Out of 9 crystals of space group Pm that contain silicon, which one comes to a transverse speed of sound of 3.59 km/s, within 0.06 km/s? We check the candidates one after another with PET-OMAD-S in UPET 0.3.1.

The table below gives the mean atomic mass, which is known for all candidates:

| candidate | mean atomic mass (u) |
|---|---|
| Si5Ge6Sn | 58 |
| PtIrSiGe | 122 |
| Nb5Pt3Si8 | 80 |
| ZrTa3Si4 | 93 |
| HfTi2MoSi8 | 50 |
| ZrTiMo2Si8 | 46 |
| Ti3WSi4 | 55 |
| Ta2Nb2Si3Ge | 88 |
| ZrTiV2Si4 | 44 |

Among crystals of space group Pm that contain silicon, a higher mean atomic mass has mostly gone together with a lower transverse speed of sound in earlier results. That helps decide which candidate to try.

The search begins with ZrTiV2Si4, giving 4.39 km/s. The value lies above the target. A crystal with a higher mean atomic mass should help, so Nb5Pt3Si8 (80 u) is next, giving 2.54 km/s. Drawing a straight line through the last two points suggests a mean atomic mass of roughly 60 u. The nearest remaining candidate is Si5Ge6Sn (58 u), which gives 3.00 km/s. The result is below the target, so we turn to a crystal with a lower mean atomic mass, namely ZrTiMo2Si8 (46 u), which gives 3.59 km/s. This crystal fits the target of 3.59 km/s, and the search ends here.